# What thickness of a film with (100) faces gives SrS3 (Aea2) the ionisation energy we want?

We want the thickness of a film with (100) faces at which SrS3 (Aea2) has an ionisation energy of 4.681 eV, to within 0.004 eV, and we find it with rSCAN calculations in GPAW 26.7.0. The crystal structures were relaxed beforehand with HSE06, a different method from the one used for these values. The choice is limited to the settings that can actually be calculated, namely 6.7, 10.1, 13.5 and 16.9 Å.

At 16.9 Å, the first calculation comes out at 4.660 eV.

The opening run sat at one end of the range of settings, and its value was too low. With only one direction left to explore, we move to 10.1 Å, which produces 4.691 eV.

The results at 10.1 Å and 16.9 Å fall on either side of the target, so we try 13.5 Å, between the two. It gives 4.681 eV.

This meets the target of 4.681 eV within the tolerance, so no further runs are needed. In all, the search took three runs.